At which biaxial strain in the (0001) plane does the mean nearest-neighbour distance of TaN (WC type) reach 2.2140 Å, within 0.0009 Å? We answer this with MACE-MPA-0 calculations in MACE. Keep in mind that runs are possible only at -3, -2, -1 and 0 %.

Our first calculation is at -1 %. It gives 2.2195 Å.

The value so far is too high. Since stretching a crystal usually moves its atoms apart, the next run uses -2 %, which gives 2.2134 Å. Since this lies within the tolerance, we stop here.